Question for this entry: at which pressure does the maximum zone-centre phonon frequency without LO shift of HfRh3 (Cu3Au type) come to 222 cm⁻¹ (within 2 cm⁻¹)? I answer it with PBEsol runs in GPAW. The settings open to me are 0, 5, 10, 15 and 20 GPa, and nothing else.

First setting tried: 10 GPa. Result: 231 cm⁻¹. That is too high, and one run does not tell me which way to go, so I made a second run at 0 GPa. It gives 210 cm⁻¹. The linear estimate from the last two runs is about 5.7 GPa. I used 5 GPa, the closest setting, and got 221 cm⁻¹. Good enough: the result is within tolerance, and I made three runs in total.

For the record, these are all the runs in the order they were made.

```
pressure (GPa)	max. phonon at Γ, no LO shift (cm⁻¹)
10	231
0	210
5	221
```